Calculations with LDA in CP2K were used to determine at which biaxial strain in the (0001) plane the volume per atom of Zr (hcp) came to 21.098 Å³, within 0.040 Å³. Runs could be performed only at -3.6, -2.4, -1.2 and 0 %.

The first value obtained, at 0 %, was 21.831 Å³. At this stage the result was too high. It is known that stretching a crystal usually gives it more volume, so the search moved to -2.4 %. There the value was 21.322 Å³. A straight line through the last two runs reached the target at about -3.5 %. The nearest available setting was -3.6 %, which gave 21.121 Å³. The search was therefore finished, having reached 21.098 Å³ within the tolerance.

The table below collects every run from this section, in the order in which they were performed.

<table>
<tr><th>strain (%)</th><th>volume per atom (Å³)</th></tr>
<tr><td>0</td><td>21.831</td></tr>
<tr><td>-2.4</td><td>21.322</td></tr>
<tr><td>-3.6</td><td>21.121</td></tr>
</table>